To find a bulk modulus of 140 GPa within 8 GPa among 12 crystals of space group Cm, we calculated the candidates one at a time with PET-MAD-S 1.6 in UPET 0.3.1.

Earlier calculations have already provided the volume per atom for all candidates. They are:

| candidate | volume per atom (Å³) |
|---|---|
| Si7Ge2Sn3C2 | 19.9 |
| K8Sb5P | 38.2 |
| In3SbAsP | 29.4 |
| Ge4TeSe2S5 | 21.5 |
| Zr4HfC2N3 | 12.4 |
| HfTi2VSi8 | 14.3 |
| Al4AsP3 | 21.1 |
| AlBSbAs | 20.8 |
| InB2N3 | 10.7 |
| ZrWN | 13.7 |
| TiWCN | 10.1 |
| Al3Ga3As2P4 | 21.2 |

For crystals of space group Cm, earlier results point to a rule: a larger volume per atom usually means a lower bulk modulus. That guides the choice of candidates. First up is In3SbAsP. Its bulk modulus comes out at 54 GPa. Too low. We move to a smaller volume per atom and try AlBSbAs (20.8 Å³), which gives 73 GPa. The result is below the target, so the next candidate should have a smaller volume per atom. ZrWN, with 13.7 Å³, comes out at 242 GPa. Drawing a straight line through the last two points, the target should sit near a volume per atom of 18.0 Å³. Si7Ge2Sn3C2 is nearest among those left, with 19.9 Å³, and comes out at 82 GPa. That is too low, so next comes a crystal with a smaller volume per atom: HfTi2VSi8, at 14.3 Å³. It gives 135 GPa. That matches the target of 140 GPa, so the search ends here.